Among 13 crystals that contain lead, a crystal with a maximum zone-centre phonon frequency without LO shift of 839.97 cm⁻¹, within 30.00 cm⁻¹, was sought. Candidates were calculated one after another with PBEsol in VASP. Before the search, the volume per atom of each candidate was known from earlier calculations. The values were these.

| candidate | structure | volume per atom (Å³) |
|---|---|---|
| LiPbBO4 | I-4 | 11.706 |
| HgPbS2 | P-4m2 | 29.884 |
| TaPb2BiO6 | C2/m | 14.869 |
| MgPb3S4 | R-3m | 23.624 |
| Sn2Pb3Se3S2 | R3m | 26.418 |
| CsPbIBr2 | P4/mmm | 43.456 |
| Ti2SiPbO6 | P4mm | 13.230 |
| Zn5PbTe5S | P3m1 | 28.621 |
| SnPbTe2 | R-3m | 32.291 |
| ZrPb3 | I4/mmm | 26.065 |
| Pb3Te2Se | I4/mmm | 31.796 |
| CsRbPb2Br6 | P4/mmm | 40.289 |
| Sn2PbS3 | P-3m1 | 24.352 |

Among crystals that contain lead, a larger volume per atom had mostly gone with a lower maximum zone-centre phonon frequency without LO shift in earlier results, and the candidates were chosen accordingly.

1. The first candidate was SnPbTe2, with a maximum zone-centre phonon frequency without LO shift of 110.11 cm⁻¹.
2. The result fell short of the target, and LiPbBO4, whose volume per atom was 11.706 Å³, was chosen for its smaller volume per atom. It gave 913.58 cm⁻¹.
3. A linear estimate from the last two results placed the target near a volume per atom of 13.592 Å³. The closest remaining candidate was Ti2SiPbO6, at 13.230 Å³, which gave 830.07 cm⁻¹.

With this result, the crystal that had been sought was found after three runs.